Selecting from crystals of two elements a crystal of given band gap

This section follows a search among 14 crystals of two elements for a band gap of 1.816 eV, within 0.200 eV, in which the candidates are calculated one at a time with HSE06@PBE in GPAW 26.7.0. It should be said that the structures were not relaxed in these calculations but had been relaxed beforehand with r2SCAN+rVV10.

The table below lists the mean atomic mass, already known, for each of the candidates.

```
candidate,structure,mean atomic mass (u)
MoTe2,R3m,117.05
GeH2,P2_12_12_1,24.88
B2S3,R-3c,23.56
BAs,zinc blende,42.87
GeH,P-3m1,36.82
TlI,zinc blende,165.64
BN,Fmm2,12.41
MoCl6,Im-3m,44.09
TlF,Pbcm,111.69
PbSe,Cmcm,143.09
PbS,Cmcm,119.63
BN,R3m,12.41
SnCl2,Pnma,63.20
MgO,rock salt,20.15
```

Earlier results for crystals of two elements show that those with a higher mean atomic mass mostly have a smaller band gap. This guides the choice among the candidates.

The first candidate is B2S3, whose band gap comes out as 2.172 eV. Being too high, this points towards a higher mean atomic mass. The candidate BAs, with a mean atomic mass of 42.87 u, gives 1.828 eV. This meets the target 1.816 eV within the tolerance, and the search among the crystals concludes after two runs.